Al4SnC2 (R3m): the pressure needed for a target lattice parameter a

This search finds the pressure that gives Al4SnC2 (R3m) a lattice parameter a of 3.1693 Å, within 0.0030 Å. Each run is a PBE+D3(BJ) calculation in VASP. The accessible settings are limited to 0, 2, 4 and 8 GPa.

A first calculation at 0 GPa returns 3.2343 Å. It is known that pressure usually shortens the lattice parameters. The value so far is too high, so the search continues with 4 GPa, which yields 3.1977 Å.

By a linear estimate the target lies at about 7.1 GPa. The run at 8 GPa, the nearest setting, gives 3.1680 Å. This matches the target within the tolerance. The search ends here, after three runs.